# Locating the thickness of a film with (110) faces at which GaP (zinc blende) attains a prescribed ionisation energy

This section follows a search for the thickness of a film with (110) faces that gives GaP (zinc blende) an ionisation energy of 5.574 eV, within 0.010 eV, the ionisation energy being calculated with PBEsol in VASP 6.6.1. The search is confined to the settings 3.9, 7.7, 11.6 and 15.4 Å, since these are the only ones at which a run can be made.

Starting at 11.6 Å, one obtains 5.303 eV. The value is below the target, and a single run leaves open which way to go. A further run is therefore made at 15.4 Å, with the result 5.287 eV. Since the last change took the result further from the target, the next setting, 7.7 Å, lies on the opposite side. It yields 5.352 eV. Since the last step moved towards the target without reaching it, the setting is carried on to 3.9 Å, which yields 5.570 eV. The value is within the tolerance, so the search stops at this point.